## Search for the pressure that gives Ba2NbBiO6 (P4/mmm) the wanted change in volume per atom

At which pressure does the change in volume per atom of Ba2NbBiO6 (P4/mmm) reach −2.407 %, within 0.200 %? This was determined with PET-MAD-S 1.6 calculations in UPET 0.3.1. At 1.5, 3, 4.5 and 6 GPa, and at no other setting, runs could be performed.

At 1.5 GPa, the initial value is −1.200 %.

At the outermost setting the value already exceeded the target, which leaves settings on one side only. Of these, 3 GPa is run next, with a result of −2.339 %. Since this is within the tolerance, no further runs are needed, and the search is complete after two runs.